Which of 13 crystals that contain arsenic has a maximum zone-centre phonon frequency without LO shift of 478.4 cm⁻¹, within 20.0 cm⁻¹? To find out, we calculate the maximum zone-centre phonon frequency without LO shift with r2SCAN+D3(BJ) in VASP 6.6.1 for one candidate after another.

Earlier calculations provide the volume per atom for all candidates. They are collected here.

```
candidate           volume per atom (Å³)
InAs (wurtzite)                   28.087
AlBAsN (P-6m2)                    16.792
AlAs (zinc blende)                22.565
As2O3 (Fd-3m)                     16.232
AsI3 (P6_3)                       41.072
Al4As3P (P-43m)                   21.951
AsP5 (Cm)                         20.367
BAs (zinc blende)                 13.538
GaAs (zinc blende)                22.433
InAs (zinc blende)                28.087
MgGeAs2 (Pna2_1)                  24.338
As2Se3 (C2/m)                     23.979
In3SbAsP (Imm2)                   29.212
```

Earlier results for crystals that contain arsenic show that those with a larger volume per atom mostly have a lower maximum zone-centre phonon frequency without LO shift. This guides the choice of the next candidate. First we calculate AsI3, which gives 209.3 cm⁻¹. Since the value falls short of the target, In3SbAsP was taken next because of its smaller volume per atom of 29.212 Å³. The result is 293.9 cm⁻¹. Too low. Moving to a smaller volume per atom, the search takes As2Se3, at 23.979 Å³, which returns 252.9 cm⁻¹. As2Se3 moves the result away from the target, against what its volume per atom would suggest. The search continues with this in mind. Since the value falls short of the target, AlBAsN was taken next because of its smaller volume per atom of 16.792 Å³. The result is 971.6 cm⁻¹. A linear estimate from the last two results points to a volume per atom of about 21.724 Å³. The closest candidate left is Al4As3P, at 21.951 Å³. It gives 407.9 cm⁻¹. From a linear estimate based on the last two results, the target should lie at a volume per atom of roughly 21.306 Å³. We take AsP5, whose volume per atom of 20.367 Å³ is nearest, and get 481.5 cm⁻¹. That matches the target of 478.4 cm⁻¹, so this crystal is the one sought.